Finding the biaxial strain in the (010) plane that gives WMo (Cmmm) a chosen density

Which biaxial strain in the (010) plane gives WMo (Cmmm) a density of 14.684 g/cm³, within 0.020 g/cm³? We find out by calculation with PBE in Quantum ESPRESSO. Runs are available only at -1.5, -0.75, 0, +0.75 and +1.5 %.

The search starts at 0 %, which gives 14.575 g/cm³.

At this point the value is too low. A known fact helps here: stretching a crystal usually lowers its density. It points the search toward -1.5 %. The value for -1.5 % is 14.819 g/cm³.

Fitting a straight line to the last two runs gives about -0.67 %. So the next run is at -0.75 %. It gives 14.695 g/cm³.

That result is close enough to the target of 14.684 g/cm³. The search stops here.